Finding the strain along [100] under uniaxial stress that gives GeO2 (rutile) a target density

We look for the strain along [100] under uniaxial stress at which GeO2 (rutile) has a density of 6.10 g/cm³, within 0.01 g/cm³, using PBEsol calculations in VASP. Calculations are available only at the following settings: -2, -1, 0, +1 and +2 %.

We start at 0 % and obtain 6.14 g/cm³. So far the result is too high. It is known that stretching a crystal usually lowers its density. The search therefore continues with +1 % and obtains 6.12 g/cm³. The linear estimate from the last two runs is about +2.0 %. We take +2 %, the nearest setting available, and obtain 6.10 g/cm³. The search is complete, since the result now meets the target of 6.10 g/cm³ within the tolerance. It used three runs.

The table below lists every run described above, in the order in which it was made.

<table>
<tr><th>strain (%)</th><th>density (g/cm³)</th></tr>
<tr><td>0</td><td>6.14</td></tr>
<tr><td>1</td><td>6.12</td></tr>
<tr><td>2</td><td>6.10</td></tr>
</table>